For ZrTiPb2O6 (P4mm), we search for the strain along [001] under uniaxial stress that yields a density of 7.78 g/cm³, allowing a deviation of 0.01 g/cm³. Each trial is a calculation with CHGNet 0.3.0+D3(BJ) in the chgnet package. The calculations, however, can only be carried out at -3, -2, -1 and 0 %, and at no other settings.

A first calculation at -3 % returns 7.88 g/cm³.

The result up to this point is too high. It is known that stretching a crystal usually lowers its density, so the setting has to be shifted accordingly, and with -2 % the calculation gives 7.85 g/cm³.

The linear estimate based on the two most recent runs is about +0.3 %. Since 0 % is the nearest setting available, we calculate there and find 7.78 g/cm³.

Since this is within the tolerance, no further runs are needed, and the search ends after three runs.